### Searching crystals of space group P3m1 that contain oxygen for a target band gap

The candidates are 12 crystals of space group P3m1 that contain oxygen, and the target is a band gap of 4.05 eV, within 0.10 eV. Calculations with PBE in CP2K 2026.2 treat them one at a time. The crystal structures had been relaxed beforehand with LDA.

Known values of mean atomic mass for the candidates are as follows.

<table>
<tr><th>candidate</th><th>mean atomic mass (u)</th></tr>
<tr><td>Hf3SnO8</td><td>65.18</td></tr>
<tr><td>Si3SnO8</td><td>27.58</td></tr>
<tr><td>LaScO3</td><td>46.37</td></tr>
<tr><td>LaLuO3</td><td>72.38</td></tr>
<tr><td>Ti3SnO8</td><td>32.53</td></tr>
<tr><td>YAlO3</td><td>32.78</td></tr>
<tr><td>LuScO3</td><td>53.58</td></tr>
<tr><td>LaAlO3</td><td>42.78</td></tr>
<tr><td>LaYO3</td><td>55.16</td></tr>
<tr><td>MgZn5O6</td><td>37.27</td></tr>
<tr><td>MgZn2O3</td><td>33.84</td></tr>
<tr><td>LaInO3</td><td>60.35</td></tr>
</table>

Among crystals of space group P3m1 that contain oxygen, a higher mean atomic mass mostly goes with a larger band gap, according to earlier results. The search uses this trend to pick the next candidate. Calculation starts with LuScO3, whose band gap comes out at 3.64 eV. Since the result falls short of the target, the next choice is LaInO3, whose mean atomic mass of 60.35 u is higher. It yields 1.68 eV. LaInO3 does not follow the rule of thumb, since its result lies further from the target. Factors besides the mean atomic mass play a part, and the search continues. The next candidate, LaLuO3, has a higher mean atomic mass of 72.38 u, chosen because the last result was too low. Its result is 4.16 eV. Since the result exceeds the target, the next choice is Hf3SnO8, whose mean atomic mass of 65.18 u is lower. It yields 4.08 eV. With this result the crystal sought is found, and no further candidates are examined.